Which pressure brings the lattice parameter a of SiC (zinc blende) to 4.3383 Å, within 0.0020 Å? The answer is sought with SevenNet-l3i5 in SevenNet 0.13.0. Calculations are available only at the following settings: 0, 2, 4 and 6 GPa.

We start at 4 GPa and obtain 4.3517 Å.

The value so far is too high. Since pressure usually shortens the lattice parameters, the next run moves to 6 GPa, which gives 4.3385 Å.

This lies within the tolerance of the target, so the search ends after two runs.